**Target strain normal to the plane of Cs4As3Cl3 (Cm) by varying the biaxial strain in the (001) plane**

At which biaxial strain in the (001) plane does the strain normal to the plane of Cs4As3Cl3 (Cm) reach 0.910 %, within 0.100 %? Calculations with r2SCAN in VASP answer this. We can run at -2, -1, +1 and +2 % and at no other setting.

The first run, at +2 %, gives −1.032 %. The value so far is too low. Since a crystal that is stretched in a plane usually gets thinner across it, the next setting is −1 %, which gives 0.902 %. The target, 0.910 %, is met within tolerance, and the search ends.